The aim is to find, among 14 crystals that contain tungsten, a crystal whose density of states near the Fermi level is 0.602 states/eV per atom to within 0.030 states/eV per atom. Each candidate is calculated in turn with rSCAN using VASP. The table below gives the mean atomic mass of each candidate, which is already available.

| candidate | mean atomic mass (u) |
|---|---|
| NbW2 (I4/mmm) | 153.53 |
| HfWN2 (P-6m2) | 97.59 |
| TiTa2W (Heusler) | 148.40 |
| TiW2 (I4/mmm) | 138.52 |
| WN (NiAs type) | 98.92 |
| W2MoN3 (P-6m2) | 84.28 |
| W2C (P-31m) | 126.56 |
| W2As3 (C2/m) | 118.49 |
| CoNiW2 (P4/mmm) | 121.33 |
| Hf2W3N5 (P-6m2) | 97.85 |
| PtWGe (P-62m) | 150.52 |
| W2SiGe (Cmmm) | 117.10 |
| Ru3W (P6_3/mmc) | 121.76 |
| Ta4WN5 (P-6m2) | 97.77 |

Earlier results for crystals that contain tungsten show that those with a higher mean atomic mass mostly have a higher density of states near the Fermi level, which helps guide the choice of the next candidate.

First up is Ru3W, with a result of 0.993 states/eV per atom.

The result is too high, so a crystal whose mean atomic mass is lower comes next. That is HfWN2 (97.59 u), which gives 0.224 states/eV per atom.

The last two results, joined by a straight line, suggest a mean atomic mass of about 109.47 u. That makes W2SiGe the next choice, with 117.10 u, and it returns 0.621 states/eV per atom.

This is the crystal we were looking for, so the search stops here.